**Which of the crystals of four elements has the wanted formation energy**

Here is how I searched 11 crystals of four elements for a formation energy of -0.6390 eV/atom, within 0.1000 eV/atom. The runs used LDA in VASP, one candidate at a time.

For guidance I used the mean atomic mass, which is known for all of them:

```
candidate,structure,mean atomic mass (u)
CoNi2PtSi2,P3m1,71
CoRuSiGe,Pmn2_1,65
AlGaSbAs,R3m,73
La2TiBiO6,P4/mmm,63
In2Ag2Se3S,C2,89
NiPd2RuSi4,Pm,61
Zr2TiGeO8,Pmm2,36
Al4Ni8Bi3Sb,Cm,83
Li2TaNbN4,C2/m,43
Zr2GeSnO8,Immm,42
Al4InBN6,P3m1,26
```

For crystals of four elements, earlier results show a clear trend. A higher mean atomic mass usually means a higher formation energy. So I picked candidates with that in mind.

1. AlGaSbAs came first, with a result of -0.2439 eV/atom.
2. That is too high, so I picked a crystal with a lower mean atomic mass: CoRuSiGe, at 65 u. It gave -0.4326 eV/atom.
3. From the last two results, a linear estimate suggests a mean atomic mass of about 56 u. So I ran NiPd2RuSi4, whose mean atomic mass of 61 u is closest. That gave -0.6438 eV/atom.

That matches -0.6390 eV/atom within the tolerance. This is the one. It took three runs.